The task is to find, among 10 point defects in crystals that contain sulfur, a crystal whose change in volume per atom is -5.151 %, with a tolerance of 0.050 %. Each candidate is calculated in turn using PET-OMat-S+D3(BJ) in UPET 0.3.1. The following table shows the distance to the site's neighbours of the candidates, as found in earlier calculations.

\begin{tabular}{lrrr}
\hline
candidate & crystal structure & defect & mean distance to neighbours (Å) \\
\hline
In4Te2SeS & P3m1 & P-doped, cell of 32 atoms & 2.574 \\
Sb2AsS2 & C2/m & Te-doped, cell of 30 atoms & 2.797 \\
KPt2S3 & R-3m & Se-doped, cell of 24 atoms & 2.472 \\
Zn2In2S5 & R3m & Ga-doped, cell of 36 atoms & 2.358 \\
WMoSe2S2 & P3m1 & P-doped, cell of 24 atoms & 2.435 \\
MoSeS & P-3m1 & Cl-doped, cell of 24 atoms & 2.469 \\
Mo4SeS7 & P3m1 & 14.3\% N & 2.032 \\
CaLa2S4 & I-42d & Se-doped, cell of 28 atoms & 3.113 \\
WMo3Se3S5 & Cm & Re-doped, cell of 24 atoms & 2.452 \\
W4TeS7 & P3m1 & Ta-doped, cell of 36 atoms & 2.437 \\
\hline
\end{tabular}

Among point defects in crystals that contain sulfur, a larger distance to the site's neighbours has mostly gone together with a larger change in volume per atom in earlier results, and this is used to choose among the candidates.

The first candidate is P-doped In4Te2SeS, whose change in volume per atom comes out as -0.289 %.

As the result lies above the target, the next choice is Mo4SeS7 with 14.3% N, with a smaller distance to the site's neighbours of 2.032 Å. It gives -5.144 %.

That matches the target, -5.151 %, and the search ends here.